Among 10 crystals of space group R3, which one has a band gap of 4.0 eV? The tolerance is 0.2 eV. Candidates are calculated one after another with HSE06 in the unnamed code. The crystal structures were relaxed beforehand with r2SCAN. Each candidate's mean atomic mass is already known. The table below shows these values.

```
candidate	mean atomic mass (u)
TaWMoN3	83.79
NaTi2BiO6	42.37
Fe4SiGe3	58.67
ScGa3O6	35.01
Fe8Si7Ge	44.75
Al3Co4Si	43.10
Cd2SiSnO6	46.76
ScIn3O6	48.54
HfZn2SiO6	43.33
YAl3O6	26.58
```

Among crystals of space group R3, a higher mean atomic mass mostly goes with a smaller band gap. The search uses this rule to choose the next candidate.

The first candidate is Fe4SiGe3. Its band gap comes out as 0.0 eV. Too low, so we move to a lower mean atomic mass. The candidate is ScGa3O6, at 35.01 u. The calculation yields 5.2 eV. The target is estimated at a mean atomic mass of about 40.47 u by a straight line through the last two points, and NaTi2BiO6, with 42.37 u, is the closest remaining choice. It gives 4.0 eV. This crystal meets the requirement. The search ends after three runs.